Adjusting the volume per atom of VWO4 (Cmmm) by varying the strain along [100] under uniaxial stress

At which strain along [100] under uniaxial stress does the volume per atom of VWO4 (Cmmm) reach 10.933 Å³, within 0.010 Å³? This is answered by calculations with PBE in VASP 6.6.1. Within this protocol, a run can be made at each of -2.4, -1.2, 0, +1.2 and +2.4 %, and at no setting outside this list.

We begin at 0 %, which yields 10.859 Å³.

So far the result is too low. It is known that stretching a crystal usually gives it more volume. The search therefore continues with +1.2 %, and the calculation returns 10.937 Å³.

That is within the tolerance, and no further run is needed.